To find a crystal among 11 single layers that contain bromine with an ionisation energy of 7.19 eV (within 0.09 eV), candidates were calculated one after another at the PBE level using GPAW. The geometries were taken from earlier relaxations performed with PBEsol. The band gap of each candidate is known from earlier calculations and is listed in the following table.

\begin{tabular}{lr}
\hline
candidate & band gap (eV) \\
\hline
TiCrBr6 & 0.2 \\
Pb2BrN & 1.0 \\
GeIBr & 2.0 \\
MoTe4Br & 1.0 \\
MnCdBr3Cl & 1.7 \\
MgMnBr4 & 2.0 \\
MgHgBr4 & 2.3 \\
CrBr3 & 1.7 \\
MgCdBr4 & 3.7 \\
MgZnBr4 & 3.9 \\
CrBr2Cl & 1.7 \\
\hline
\end{tabular}

In earlier results for single layers that contain bromine, crystals with a larger band gap mostly had a higher ionisation energy as well, which guides the selection here.

The first candidate is MgHgBr4, with a calculated ionisation energy of 6.87 eV.

Since the result falls short of the target, we moved to a larger band gap and calculated MgCdBr4 (3.7 eV), obtaining 7.19 eV.

This matches the target of 7.19 eV within the tolerance, so this crystal is the one in question.